We looked for a minimum direct gap of 2.891 eV, within 0.100 eV, among 13 crystals of four elements. One candidate at a time was calculated with AM05 in Quantum ESPRESSO. The formation energy of each candidate is known from earlier calculations and is listed below.

```
candidate   structure  formation energy (eV/atom)
Zn2Hg2SeS3       P3m1                      -0.393
Be2Hg2SeS3       P3m1                      -0.393
Ca2AuBrO2        R-3m                      -2.022
MgBeCd2Te4       P3m1                      -0.410
Mg2Hg2SeS3       P3m1                      -0.689
MgBeHg2Te4       P3m1                      -0.282
Cs2TaNbO6      P4/mmm                      -2.294
Y2ScAlO6        P-6m2                      -3.355
Ga4SbAsP2       P-42m                      -0.272
BaCaLi2Sb2      P-3m1                      -0.941
La2LuYO6         P3m1                      -3.405
K2TaNbO6       P4/mmm                      -2.556
MgHgTeSe          R3m                      -0.593
```

Earlier results for crystals of four elements show that those with a higher formation energy mostly have a smaller minimum direct gap. This trend guides the choice of candidates.

We started with MgBeCd2Te4, which gave 1.259 eV. The value was too low. The next candidate, Ca2AuBrO2, has a lower formation energy of -2.022 eV/atom, and it gave 2.894 eV. It is therefore the crystal that was looked for. The search required two runs.